A sequence of runs with PBE in VASP 6.6.1 is carried out to identify the biaxial strain in the (001) plane at which the strain normal to the plane of ScRu (CsCl type) equals -0.583 % within 0.100 %. The settings considered here are restricted to -1.5, -0.75, +0.75 and +1.5 %.

A first calculation at +1.5 % gives -1.082 %.

It is known that a crystal that is stretched in a plane usually gets thinner across it. With the current value too low, the calculation was therefore repeated at -0.75 %, which yielded 0.593 %.

From a straight line through the two most recent results, the target is expected at about +0.83 %. The run is made at +0.75 %, the nearest available setting, and gives -0.558 %.

With this value, the target of -0.583 % is met within the tolerance, so the search was ended after three runs.